### Matching a target density within crystals of space group P4mm that contain oxygen

To find a crystal among 10 crystals of space group P4mm that contain oxygen with a density of 5.12 g/cm³ to within 0.10 g/cm³, sequential r2SCAN+rVV10 calculations were carried out in VASP. The table below gives the known mean atomic mass of each candidate.

```
candidate  mean atomic mass (u)
BaCaTi2O6                 36.91
MgCdPb2O4                 76.89
MgSn3O4                   55.55
MgCdGe2O4                 43.25
ZnSnO2                    54.02
LiGaO2                    27.17
MgCdSn2O4                 54.77
BaSrTi2O6                 41.67
GaAuO2                    74.67
CuSn3O4                   60.46
```

Previous results on crystals of space group P4mm that contain oxygen showed the mean atomic mass and the density mostly rising together, those with a higher mean atomic mass having a higher density. This guided the search.

We began with LiGaO2, which gave 3.49 g/cm³. This result was too low, so a crystal with a higher mean atomic mass was taken next: MgCdGe2O4, with 43.25 u, gave 5.44 g/cm³. The last two results, joined by a straight line, pointed to a mean atomic mass of about 40.61 u. Among those left, BaSrTi2O6 was closest at 41.67 u, and it gave 5.62 g/cm³. The value for BaSrTi2O6 did not follow the rule of thumb and lay further from the target. The mean atomic mass alone thus did not decide the outcome, and the search proceeded. As the result was too high, BaCaTi2O6 followed, with a lower mean atomic mass of 36.91 u. It gave 5.08 g/cm³. The search among crystals ended here, as this candidate matched the target within the tolerance.